Finding the pressure that gives TiPtSe4 (P2/m) the right density

Calculations with r2SCAN+D3(BJ) in GPAW are used to track down the pressure at which the density of TiPtSe4 (P2/m) comes to 7.234 g/cm³, allowing a margin of 0.070 g/cm³. Runs are available at 0, 2, 4 and 8 GPa and at no other settings.

To begin with, a run at 0 GPa gives 7.080 g/cm³. It is known that pressure raises the density. Since the value found so far is too low, the search shifts accordingly to 2 GPa, where the result is 7.445 g/cm³. In the end no setting hits the mark. The neighbouring settings 0 GPa and 2 GPa give results that bracket the target of 7.234 g/cm³, yet neither falls within the tolerance. The closer of the two is 0 GPa, at 7.080 g/cm³, and a straight line between the two results would reach the target at roughly 0.8 GPa.